At what pressure does the density of OsTcO6 (P4/mmm) reach 6.54 g/cm³, to within 0.02 g/cm³? We answer this with calculations using PBEsol in Quantum ESPRESSO 7.5. Runs are available only at 0, 4, 8 and 16 GPa, and no intermediate settings may be used.

Our first run is made at 0 GPa, and it gives 6.18 g/cm³. At this stage the value is too low. It is known that pressure raises the density, and so the setting 4 GPa should bring the value closer to the target. The run gives 6.28 g/cm³.

Drawing a straight line through the last two results, we expect the target near 14.4 GPa. We therefore run at 16 GPa, the closest setting available, and obtain 6.55 g/cm³. That is close enough to 6.54 g/cm³ to meet the tolerance, and the search is therefore finished.